At what pressure does the volume per atom of Mg2Sn (antifluorite) come to 25.25 Å³, within 0.07 Å³? Calculations with CHGNet 0.3.0 in the chgnet package answer this. The available settings are limited to 0, 1, 2 and 3 GPa.

At 1 GPa, the first calculation yields 25.73 Å³. Our current value is too high, and pressure lowers the volume per atom. The search therefore moves to 3 GPa, which gives 24.88 Å³. From a straight line through the previous two runs, the estimate is about 2.1 GPa. The next run is at 2 GPa, as near to it as we can get, giving 25.27 Å³. That is within the tolerance, so the search ends here.